### A shear modulus target and a screen of crystals of two elements

Here the task is to pick, out of 9 crystals of two elements, one whose shear modulus is 47.7 GPa, within 3.0 GPa. Each candidate is run separately with MACE-MPA-0 in MACE 0.3.16.

The table below lists the mean nearest-neighbour distance of each candidate, as known from earlier calculations.

| candidate | structure | mean nearest-neighbour distance (Å) |
|---|---|---|
| GaSb | wurtzite | 2.6824 |
| TaPd3 | I4/mmm | 2.7830 |
| Ti3Au | Cu3Au type | 2.8762 |
| GaAs | wurtzite | 2.4862 |
| SrBr2 | fluorite | 3.2220 |
| MnCo | CsCl type | 2.4896 |
| NbC | zinc blende | 2.0948 |
| NaPb | P4/mmm | 3.4156 |
| LaP | rock salt | 3.0287 |

For crystals of two elements, earlier results suggest that a larger mean nearest-neighbour distance usually comes with a lower shear modulus, so the choice follows that trend. The first candidate is SrBr2, and its shear modulus comes out as 8.1 GPa. Too low. Moving to a smaller mean nearest-neighbour distance, the next candidate is TaPd3 at 2.7830 Å, giving 95.4 GPa. From a linear estimate, the target should be near a mean nearest-neighbour distance of 3.0229 Å. Among the remaining crystals, LaP (3.0287 Å) is closest and gives 47.2 GPa. With that, the search is over, since this crystal meets the target within tolerance.